Crystals that contain strontium: search for a crystal with the required shear modulus

Which of 15 crystals that contain strontium has a shear modulus of 29 GPa, within 3 GPa? Candidates were calculated one at a time using MACE-MPA-0 in MACE. From earlier calculations, the formation energy was available for every candidate:

| candidate | structure | formation energy (eV/atom) |
|---|---|---|
| BaSr3Cu4O8 | Cm | -1.8240 |
| SrLi4Se2I2 | P4/mmm | -1.3741 |
| Sr2NbPbO6 | P4/mmm | -2.3743 |
| BaSrTiSnO6 | Pmmm | -2.7845 |
| SrCaPI | Pmm2 | -1.1975 |
| SrCa3As2H2 | Fmmm | -0.8924 |
| SrCaZr2Nb4O16 | C2 | -3.0365 |
| SrLiNb2O6 | Cmmm | -2.7320 |
| Sr4Sb2O | I4/mmm | -1.6213 |
| Sr3TiNb2O9 | P-3m1 | -3.0468 |
| Sr2ScTaO6 | Amm2 | -3.2969 |
| SrGe2PbO6 | Fm-3m | -1.8949 |
| BaSrHfSnO6 | P4/nmm | -2.9285 |
| BaSrCuO3 | Pmmm | -2.1150 |
| Sr2ScNbO6 | Amm2 | -3.1865 |

Earlier results for crystals that contain strontium showed that those with a higher formation energy mostly had a lower shear modulus. This trend was used to choose the next candidate.

Run one was done for SrCaZr2Nb4O16 and gave 47 GPa. To bring the value down, a higher formation energy was needed. Sr2NbPbO6, at -2.3743 eV/atom, was calculated and returned 52 GPa. The rule of thumb failed for Sr2NbPbO6, whose result moved further from the target. The formation energy was clearly not the only influence, and the search proceeded. With the result too high, the search moved to a higher formation energy: SrGe2PbO6 (-1.8949 eV/atom), which gave 101 GPa. The result for SrGe2PbO6 moved away from the target, contrary to the rule of thumb, so the formation energy was not all that counted. The search continued. Since the value exceeded the target, SrCa3As2H2 was chosen for its higher formation energy of -0.8924 eV/atom. The result was 29 GPa. This crystal fulfilled the target, 29 GPa, and the search ended after four runs.